Which of 10 crystals of space group Fm-3m that contain tungsten has a volume per atom of 14.9 Å³, within 0.1 Å³? The volume per atom is calculated with EAM in LAMMPS, one candidate at a time.

For all candidates, the mean atomic mass is known in advance:

| candidate | mean atomic mass (u) |
|---|---|
| TiW3 | 149.8 |
| FeW3 | 151.8 |
| AuW3 | 187.1 |
| Ag3W | 126.9 |
| Ta3W | 181.7 |
| Pd7W | 116.1 |
| WMo3 | 117.9 |
| CuW3 | 153.8 |
| AgW3 | 164.8 |
| W3Mo | 161.9 |

For crystals of space group Fm-3m that contain tungsten, earlier results link mean atomic mass and volume per atom: where the mean atomic mass is higher, the volume per atom is mostly larger. This trend guides the choice. We start with CuW3 and obtain 15.3 Å³. The result is too high. With a lower mean atomic mass of 151.8 u, FeW3 is next and gives 14.9 Å³. Its value matches the target of 14.9 Å³ within the tolerance, so this is the crystal we were looking for.